The search covers 9 crystals of space group P4/mmm. Sought: a density of 14.7 g/cm³ within 0.4 g/cm³, calculated with PBE in ABINIT, one candidate per run. Listed below, the mean atomic mass of every candidate, known beforehand.

```
candidate  mean atomic mass (u)
NbRh                      97.91
TiSe2                     68.60
FePt                     125.46
TiRh                      75.39
ScB                       27.88
NbIr                     142.56
LiO                       11.47
TaS2                      81.69
CoP                       44.95
```

For crystals of space group P4/mmm, mean atomic mass and density have mostly risen together in earlier results: a higher mean atomic mass, a higher density. Candidates are picked accordingly.

1. Starting with CoP, the density comes out as 6.7 g/cm³.
2. Being below the target, this result points to a crystal with a higher mean atomic mass. FePt, whose mean atomic mass is 125.46 u, gives 14.7 g/cm³.

This crystal meets the target within tolerance, found after two runs. End of search.